## Setting the volume per atom of IClO (R-3) by varying the biaxial strain in the (11-20) plane

We search for the biaxial strain in the (11-20) plane at which the volume per atom of IClO (R-3) equals 26.82 Å³ within 0.03 Å³, using PET-MAD-S 1.6 in UPET. Runs can only be done at -0.8, 0, +0.8 and +1.6 %. Nothing in between is available.

A first run at 0 % gives a value of 26.58 Å³. The value so far is too low. Since stretching a crystal usually gives it more volume, the next run moves to +1.6 %, which gives 27.05 Å³. A straight line through the last two runs reaches the target at about +0.82 %. The nearest available setting is +0.8 %, which gives 26.83 Å³. The target of 26.82 Å³ is met within the tolerance, and the search finishes after three runs.